The pressure giving a lattice parameter a of 3.2552 Å ± 0.0030 Å for ZrSiC2 (R3m) is sought. Runs are made with PBEsol in VASP. No settings other than 0, 2.5, 5 and 7.5 GPa can be run.

Run 1, at 0 GPa: 3.2909 Å.
Because pressure usually shortens the lattice parameters, and the value obtained so far is too high, the search was moved to 2.5 GPa. This run gave 3.2731 Å.
The last two runs, joined by a straight line, put the target near 5.0 GPa. At 5 GPa, the nearest available setting, 3.2562 Å is obtained.
The result lies within the tolerance of the target, so the search was ended after three runs.